Calculations with optB88-vdW in CP2K 2026.2 serve to find the biaxial strain in the (0001) plane at which the strain normal to the plane of HfTiS4 (P-3m1) equals 0.4 % within 0.1 %. Calculations are available only at -2, -1, +1 and +2 %.

A first calculation at +1 % gives −0.5 %. Since a crystal that is stretched in a plane usually gets thinner across it and the present value is too low, −2 % is the natural next setting. It yields 1.0 %. Drawn through the last two runs, a straight line meets the target at about −0.8 %. The next run is at −1 %, the nearest setting, and gives 0.5 %. The result meets the target of 0.4 % within the tolerance, so the search stops here.